This search looks among 9 crystals that contain carbon for a minimum direct gap of 2.13 eV within 0.20 eV. Each candidate is calculated in turn with r2SCAN in GPAW 26.7.0.

Earlier calculations already provide volume per atom for all candidates, summarised in this table.

```
candidate         volume per atom (Å³)
MgCN2 (P6_3/mmc)                  10.8
CdGeCS (Pmm2)                     17.8
Cs2PtC2 (P-3m1)                   29.4
SiC (R-3m)                        11.0
CO2 (P6_422)                       8.0
ZnCO3 (R-3c)                       9.3
SiC (wurtzite)                    10.4
SrAgCO3F (P-6m2)                  15.0
SiSn3C4 (P-43m)                   14.4
```

Guiding the choice is a rule from earlier results for crystals that contain carbon: as volume per atom rises, minimum direct gap mostly falls. For the first candidate, ZnCO3, the minimum direct gap comes out at 5.30 eV. Since the result is above the target, CdGeCS is chosen next for its larger volume per atom of 17.8 Å³. Its result is 0.16 eV. Joining the last two results by a straight line gives a volume per atom of about 14.5 Å³. SiSn3C4, with 14.4 Å³, is nearest among those left and yields 2.03 eV. The search is complete after three runs, since this crystal meets the target.